Question: which of 13 crystals that contain iron has a mean nearest-neighbour distance of 2.13 Å, within 0.02 Å? The mean nearest-neighbour distance is calculated one candidate at a time with PET-OMat-S in UPET 0.3.1.

Known mean atomic mass of each candidate:

| candidate | mean atomic mass (u) |
|---|---|
| FeNi2 (I4/mmm) | 57.74 |
| MnFe2CoNi2 (P2/m) | 57.16 |
| HfFe4Mo (P6_3mc) | 82.97 |
| MnFe2PdB2 (Cmm2) | 49.11 |
| Ba2FeNiO6 (P4/mmm) | 48.52 |
| GaFe6Pt (P4/mmm) | 74.98 |
| MnFe2Ni5Pd4 (Pmmm) | 73.81 |
| V3Ga2Fe3N2 (P-4m2) | 48.78 |
| FeRhGe (P-62m) | 77.13 |
| AlGaFe4O8 (F-43m) | 32.01 |
| FePdSi2 (P2_1) | 54.61 |
| AlFe3O6 (R3) | 29.05 |
| LaFeO3 (cubic perovskite) | 48.55 |

The choice of candidates follows a trend seen earlier for crystals that contain iron. Those with a higher mean atomic mass mostly have a larger mean nearest-neighbour distance.

1. MnFe2Ni5Pd4 is calculated first and gives 2.57 Å.
2. Too high. Ba2FeNiO6, whose mean atomic mass is 48.52 u, is lower in mean atomic mass and gives 2.14 Å.

This crystal matches the target within the tolerance, which ends the search after two runs.